# BeS2 (Cccm): setting the density by way of the biaxial strain in the (001) plane

Here the task is to find which biaxial strain in the (001) plane gives BeS2 (Cccm) a density of 1.91 g/cm³, within 0.01 g/cm³, and SCAN calculations in VASP do the work. Keep in mind, though, that runs are possible at 0, +1.5, +3 and +4.5 % and nowhere in between.

We start at 0 %, which gives 1.95 g/cm³. What we have so far is too high. Physics helps here: stretching a crystal usually lowers its density. Following that, the next setting is +1.5 %, and it gives 1.91 g/cm³. That result is within the tolerance, and the search ends.